**Target volume per atom of Pd4Pt (R-3m): scan in strain along [0001] under uniaxial stress**

This section finds the strain along [0001] under uniaxial stress giving Pd4Pt (R-3m) a volume per atom of 14.74 Å³, within 0.01 Å³, using PBEsol calculations in the unnamed code. Runs exist for -1, 0, +1 and +2 % only. Other settings are not covered.

The first run, at 0 %, gives 14.63 Å³.

Value so far: too low. Physically, stretching a crystal usually gives it more volume. The search therefore moves to +1 %, with the result 14.69 Å³.

A straight line through the last two runs reaches the target at about +1.8 %. The nearest available setting is +2 %, which gives 14.74 Å³.

This value meets the target within the tolerance, and the search is finished after three runs.

The following table lists every run described above, in order of execution.

| strain (%) | volume per atom (Å³) |
|---|---|
| 0 | 14.63 |
| 1 | 14.69 |
| 2 | 14.74 |